Using PBEsol in the unnamed plane-wave code, we look for the pressure that brings the density of CaIr2 (cubic Laves) to 13.48 g/cm³, within 0.01 g/cm³. What we have to work with is a fixed set of settings, namely -2, -1, 0, 0.3, 0.7, 1.5, 3 and 5 GPa.

We start at 0 GPa, which gives 13.45 g/cm³. The value so far is too low, and since pressure raises the density, the next setting to try is 0.3 GPa, which gives 13.47 g/cm³. This lands close enough to 13.48 g/cm³, so we are done after two runs.